# Search of crystals that contain beryllium for a set value of minimum direct gap

This section records a search among 13 crystals that contain beryllium for one with a minimum direct gap of 0.6 eV, with a tolerance of 0.1 eV. Candidates are calculated one after another with PBEsol+D3(BJ) using GPAW. The structures used had previously been relaxed with r2SCAN.

Each candidate is listed below together with its mean atomic mass, which is already known.

\begin{tabular}{lr}
\hline
candidate & mean atomic mass (u) \\
\hline
MgBe3O4 (I-42m) & 14.42 \\
MgBe2P2 (P-3m1) & 20.86 \\
ZnBeSe2 (I-42d) & 58.08 \\
ZnBeS2 (I-42d) & 34.63 \\
Mg4BeSe5 (I-4) & 50.11 \\
CaBe2P2 (P-3m1) & 24.01 \\
BeCd4Se5 (I-4) & 85.35 \\
Be2TeSe (I-42d) & 56.15 \\
BeCd5Se3S3 (P3m1) & 75.35 \\
Na2Be2O3 (P2\_1/c) & 16.00 \\
ZnBeCdSe3 (P3m1) & 70.62 \\
Be3HgSe2S2 (Pmm2) & 56.21 \\
MgBeSe2 (P3m1) & 47.81 \\
\hline
\end{tabular}

Previous work on crystals that contain beryllium shows that a higher mean atomic mass usually goes with a smaller minimum direct gap. Within crystals that contain beryllium, this serves as a guide when choosing which candidate to calculate.

1. The first candidate is MgBeSe2, with a minimum direct gap of 2.5 eV.
2. Too high, so the search moves to a higher mean atomic mass. BeCd5Se3S3, at 75.35 u, yields 0.6 eV.

The crystal sought has therefore been found, after two runs.